The question was at which biaxial strain in the (001) plane the strain normal to the plane of ZrHf2TiO8 (P-42m) reaches 0.918 %, within 0.200 %. I answered it with PET-OMat-S calculations in UPET. The setup allows runs at -1.5, -0.75, +0.75 and +1.5 %, but not at any other setting.

The first run, at -1.5 %, gave 1.393 %. With the current value too high, and given that a crystal that is stretched in a plane usually gets thinner across it, the sensible next step was +0.75 %. It produced -0.553 %. A straight line through the last two runs reaches the target at about -0.95 %. The nearest setting available is -0.75 %, which gave 0.600 %. Neither of the adjacent settings -1.5 % and -0.75 % gets within the tolerance, although 0.918 % lies between what they give. The best of them is -0.75 %, with 0.600 %. By linear interpolation the target would be reached at about -1.05 %, which is not one of the available settings.